Among 8 crystals of space group Fddd that contain silicon, which reaches a lattice parameter c of 19.101 Å to within 0.100 Å? VASP 6.6.1 calculations with PBE+U, one candidate at a time, will tell.

The mean atomic mass of each candidate is already known:

```
candidate   mean atomic mass (u)
Eu2CdSi3                    83.4
Eu2AgSi3                    82.7
BaEuCuSi3                   72.8
Eu2MgSi2B                   65.9
Eu4MgSi2N6                  59.4
BaGdAuSi3                   96.0
EuOs2Si2                   117.7
Gd2TlSi3                   100.5
```

Among crystals of space group Fddd that contain silicon, a higher mean atomic mass has mostly gone with a smaller lattice parameter c in earlier results, and the search uses this.

We start with Eu2CdSi3 and obtain 18.360 Å.

The value falls short of the target, so the next candidate has a lower mean atomic mass. BaEuCuSi3, at 72.8 u, gives 19.054 Å.

This crystal is the one sought, and the search ends here.